# Biaxial strain in the (100) plane required for a given volume per atom of PdPt3Si3Ge (Pm)

Calculations with PBE in GPAW 26.7.0 determine which biaxial strain in the (100) plane brings the volume per atom of PdPt3Si3Ge (Pm) to 15.59 Å³, within 0.01 Å³. Only the settings -1.5, -1, -0.5 and 0 % are accessible to the calculations.

The search starts at 0 %, which gives 15.71 Å³.

So far the result is too high. It is known that stretching a crystal usually gives it more volume. The next setting is therefore -0.5 %, and it yields 15.63 Å³.

The value approached the target but did not reach it. The next setting, -1.5 %, lies further on and gives 15.48 Å³.

A straight line through the last two runs reaches the target at about -0.77 %. The nearest available setting is -1 %, which gives 15.56 Å³.

Neither -1 % nor -0.5 % reaches the tolerance, although the target of 15.59 Å³ lies between their results and the two settings are neighbours. The search therefore ends without a match. Closest: -1 %, with 15.56 Å³. By linear interpolation, the target would be reached at about -0.79 %.